**Adjusting the strain along [100] under uniaxial stress to set the volume per atom of W3MoC4 (Amm2)**

For W3MoC4 (Amm2), we searched for the strain along [100] under uniaxial stress yielding a volume per atom of 10.46 Å³ within 0.01 Å³, with each run calculated at the PBE level in CP2K 2026.2. Runs can be carried out only at 0, +0.75, +1.5 and +2.25 %, with no intermediate settings.

The search starts at 0 % with a result of 10.42 Å³. It is known that stretching a crystal usually gives it more volume. As the value reached so far is too low, the search moves to the side this points to, where +1.5 % gives 10.51 Å³. According to a linear estimate from the last two runs, the target is reached at about +0.67 %. At +0.75 %, the closest available setting, we find 10.46 Å³. This value is within the tolerance, so the search ends after three runs.